The question is which pressure brings the mean nearest-neighbour distance of ZnAlAuO4 (R3m) to 1.955 Å within 0.003 Å. It is answered by runs with PBEsol in VASP. Results can be obtained at 0, 4, 8 and 16 GPa only.

At 16 GPa, the first calculation gives 1.904 Å. So far the value is too low. It is known that pressure usually brings the atoms closer together. This points to 4 GPa as the next setting. The result is 1.940 Å. A linear estimate from the last two runs puts the target at about -1.0 GPa. The closest setting on offer is 0 GPa. It gives 1.955 Å. This meets the target of 1.955 Å. The search took three runs.

Below is every run from this search, earliest first.

```
pressure (GPa),mean nearest-neighbour distance (Å)
16,1.904
4,1.940
0,1.955
```